Among 10 crystals that contain silicon, one with a band gap of 0.696 eV is sought, within 0.100 eV. The candidates are calculated one by one with LAK in VASP 6.6.1. The input structures had been relaxed with PBEsol. The mean atomic mass is already known for each candidate. It is listed below.

| candidate | structure | mean atomic mass (u) |
|---|---|---|
| Si10SnC | C222 | 34.30 |
| Si3PbO8 | C2 | 34.95 |
| SiGe2Sn | Fmm2 | 73.01 |
| CrSi2 | P6_422 | 36.06 |
| NbW3Si8 | C2/m | 72.43 |
| HfTi2SiS8 | Pmmm | 46.57 |
| Zr3SiO8 | P-4m2 | 35.81 |
| MoSi2 | I4/mmm | 50.71 |
| SiSnC2 | Pmm2 | 42.70 |
| SiGeSn2O8 | P1 | 38.84 |

Earlier results for crystals that contain silicon show a trend. Those with a higher mean atomic mass mostly have a smaller band gap. This trend guides the choice of candidates.

The search starts with MoSi2. The result is 0.000 eV.

The last result is too low. A lower mean atomic mass should help, so SiSnC2 (42.70 u) is calculated. It gives 0.000 eV.

The value falls short of the target. The search moves to a lower mean atomic mass. Si10SnC has 34.30 u and gives 0.713 eV.

This crystal is the one that was searched for.